We now ask at which biaxial strain in the (11-20) plane the volume per atom of HfWC2 (R-3m) reaches 11.252 Å³, to within 0.030 Å³, and we answer this with calculations using r2SCAN in VASP. In answering this, we are restricted to the settings at which a run can be made, namely -1.2, 0, +1.2 and +2.4 %.

Starting at -1.2 %, we obtain 11.058 Å³. We know that stretching a crystal usually gives it more volume. With the current value too low, this points us toward +1.2 %, and the run there gives 11.440 Å³. Fitting a straight line to the last two points, we expect the target at about 0.0 %, so the next run is at 0 %, the nearest available setting. It yields 11.247 Å³. This meets the target of 11.252 Å³ within the tolerance, which brings the search to an end.